# Finding the biaxial strain in the (001) plane at which MgO (rock salt) reaches a given strain normal to the plane

In this exercise we look for the biaxial strain in the (001) plane at which MgO (rock salt) has a strain normal to the plane of -1.07 %, within 0.10 %. The calculations are done with PBE in the unnamed code. We are restricted to the settings -1.6, -0.8, +0.8 and +1.6 %, and no other runs can be performed.

Our first run is made at -0.8 %, and it gives 0.55 %.

At this stage the value is too high. It is known that a crystal that is stretched in a plane usually gets thinner across it, and so the setting +1.6 % should bring the value closer to the target. The run gives -1.02 %. The result is within the tolerance of the target, so we stop here, having made two runs.